Setting the mean nearest-neighbour distance of MgTe (zinc blende) by varying the shear strain between [001] and [110]

We search for the shear strain between [001] and [110] that sets the mean nearest-neighbour distance of MgTe (zinc blende) to 2.788 Å within 0.001 Å. Each run uses PBEsol in SIESTA 5.4.2. Calculations are available only at 0, +2.25, +4.5 and +6.75 %.

Our first run uses 0 % and returns 2.805 Å. The opening run, at an extreme setting, returns too high a value. This leaves settings on one side only. With +4.5 %, the result is 2.793 Å. We draw a straight line through the last two results. It reaches the target at about +6.4 %. At +6.75 %, the nearest option, we obtain 2.788 Å. This agrees with the target within the tolerance, and the search ends.